Among 11 crystals of space group P-31m, the aim is to find one with a quasiparticle mass enhancement of 2.32, within 0.05, by calculating the quasiparticle mass enhancement with PBEsol+DMFT in w2dynamics for one candidate after another. The structures used here had been relaxed beforehand with r2SCAN. The calculations assume a paramagnet at 600 K. For each candidate, earlier calculations give the maximum lasting d-shell moment shown in the table.

```
candidate  max. lasting moment of a d shell (μB)
SrNi2O6                                    0.130
Co7Ni2                                     0.971
Mo2Si                                      0.072
Nb2C                                       0.063
Ni2Ir7                                     0.147
Mo2N                                       0.086
FeCo8Ni3                                   1.747
SrPd2O6                                    0.137
Nb6CN2                                     0.049
Nb2N                                       0.022
Ti2N                                       0.131
```

Among crystals of space group P-31m, a larger maximum lasting d-shell moment has mostly gone with a larger quasiparticle mass enhancement in earlier results, and this guides the search.

1. Calculated first, SrNi2O6 gives 1.09.
2. Since the result is too low, the next candidate has a larger maximum lasting d-shell moment. This is FeCo8Ni3, at 1.747 μB, and it gives 2.29.

The crystal thus meets the target within the tolerance, and the search ended.